For MgGa4CdO8 (F-43m), an in-plane stress of −1.389 GPa is targeted, with a tolerance of 0.200 GPa. The biaxial strain in the (001) plane is varied, and each setting is calculated with GFN1-xTB in tblite 0.8.0. The search is restricted to -2, -1, +1 and +2 %, since runs are possible at these settings alone.

Starting at +2 %, the calculation returns 1.469 GPa. The last result was too high. The correction follows from the fact that more stretching needs more tensile stress. The next run was made at −1 %. This gave −0.824 GPa. A straight line through the last two runs reaches the target at about −1.7 %. The nearest available setting is −2 %, which gives −1.785 GPa. Between the neighbouring settings −2 % and −1 %, the result passes the target of −1.389 GPa. Neither of the two results is close enough to count. The closest is the one for −2 %, at −1.785 GPa. The target would be reached at about −1.6 % if the result varied linearly between them.